## Finding the pressure at which ZrHfCl8 (P2) reaches a target minimum direct gap

Here the task is to find which pressure gives ZrHfCl8 (P2) a minimum direct gap of 2.98 eV, within 0.03 eV, and PBE+D3(BJ) calculations in GPAW 26.7.0 do the work. We're limited here, because the only settings available for a run are 0, 2, 4 and 8 GPa.

We start at 4 GPa, which gives 3.22 eV.
Too high, but one run alone doesn't show the direction, so we try 0 GPa next and get 3.58 eV.
From the last two runs, a straight line suggests about 6.7 GPa. So 8 GPa is next, being the nearest we have, and it comes out at 2.99 eV.
That meets the target. At 8 GPa we have 2.99 eV, and it took three runs to get there.